We search among 11 crystals that contain oxygen for one with a bulk modulus of 140 GPa. A difference of 6 GPa is allowed. Each candidate is calculated in turn with MACE-MPA-0 in MACE. The table shows the formation energy for each candidate. These values come from earlier calculations.

```
candidate,structure,formation energy (eV/atom)
NaLiLa2Hf4O12,P1,-3.457
La3TiAl2O9,Cmmm,-3.429
CsAsH2O4,P2_1,-1.538
TiSn3O8,C222,-2.101
La2ZnSiO6,R-3,-2.997
CaPbO2,Pmma,-2.036
Cu2SO,P-4m2,-0.378
MgSnO3,cubic perovskite,-1.624
Ce2HfO6,Immm,-3.602
ZrHf2SnO8,R3m,-3.088
Ca2AlSbO6,Fm-3m,-2.624
```

For crystals that contain oxygen, earlier results link formation energy and bulk modulus. Where the formation energy is higher, the bulk modulus is mostly lower. This helps us pick candidates. We begin with ZrHf2SnO8 and obtain 239 GPa. Too high. We need a higher formation energy, so we take CsAsH2O4 (-1.538 eV/atom). It gives 16 GPa. Linear estimate puts the formation energy at about -2.400 eV/atom, so Ca2AlSbO6 (-2.624 eV/atom) is next. It gives 162 GPa. A linear estimate through the two most recent results gives a formation energy of about -2.460 eV/atom. Of the candidates still available, TiSn3O8 lies nearest at -2.101 eV/atom, and its result is 141 GPa. This crystal meets the target of 140 GPa. The search ends after four runs.